### Maximum zone-centre phonon frequency without LO shift among crystals of three elements

The task is to find, among 13 crystals of three elements, one with a maximum zone-centre phonon frequency without LO shift of 550.23 cm⁻¹, within 20.00 cm⁻¹. Candidates are calculated one by one with PBEsol in VASP 6.6.1. The table gives the mean atomic mass, known for all candidates.

| candidate | structure | mean atomic mass (u) |
|---|---|---|
| ZrCdAg2 | Heusler | 105 |
| Zn2BeS3 | R3m | 39 |
| Zr3TiS8 | P-43m | 48 |
| Li2MgPb | Heusler | 61 |
| Hf3GeO8 | P-43m | 61 |
| NbInS2 | P-6m2 | 68 |
| TaNbW2 | P4/mmm | 160 |
| ZrSnS4 | Imma | 56 |
| FeCoN2 | P-4m2 | 36 |
| Sc2InN3 | P4/mmm | 41 |
| MgGeO3 | R-3 | 29 |
| Na2CuBr3 | P-3m1 | 58 |
| MnAlCd2 | Heusler | 77 |

Among crystals of three elements, earlier results link the two properties. When the mean atomic mass is higher, the maximum zone-centre phonon frequency without LO shift is mostly lower. The choice follows this.

For MgGeO3, the first candidate, the calculation gives 686.41 cm⁻¹.

Too high. Next comes a crystal with a higher mean atomic mass, Zr3TiS8 (48 u). Result: 374.52 cm⁻¹.

A straight line through the last two results puts the target at a mean atomic mass of about 37 u. Of the candidates left, FeCoN2 comes nearest, at 36 u. It gives 683.29 cm⁻¹.

Linear estimate from the last two results: a mean atomic mass of about 41 u. The nearest remaining candidate is Sc2InN3 (41 u). Result: 619.85 cm⁻¹.

The search ends without a match. The results so far and the search rule place the wanted mean atomic mass between 41 u and 48 u. No untried candidate has a mean atomic mass in that range. The closest result was that of Sc2InN3, at 619.85 cm⁻¹.